Which of 11 crystals that contain gallium has a volume per atom of 33.24 Å³, within 0.50 Å³? The volume per atom is calculated for one candidate at a time with PBE in VASP.

For each candidate the mean atomic mass is known beforehand:

```
candidate         structure  mean atomic mass (u)
GaBi            zinc blende                 139.4
Ga2S                   Pnnm                  57.2
Ga2GeSe3              P-4m2                  74.8
GaP4                  P-43m                  38.7
GaSe4                P4/mmm                  77.1
GaP                wurtzite                  50.3
GaAl3As4                 P1                  56.3
GaBiSe3    cubic perovskite                 103.1
Ga4SbP3               P-43m                  61.7
Ga3InAsP               P6mm                  71.6
Ga2GeO5               F-43m                  36.5
```

Among crystals that contain gallium, a higher mean atomic mass has mostly gone with a larger volume per atom in earlier results. The choice of candidates follows this rule. The first calculation, of Ga2GeSe3, yields 24.83 Å³. To raise the result, GaBi, with a higher mean atomic mass of 139.4 u, is calculated next: 33.59 Å³. It is thus the crystal sought, found after two runs.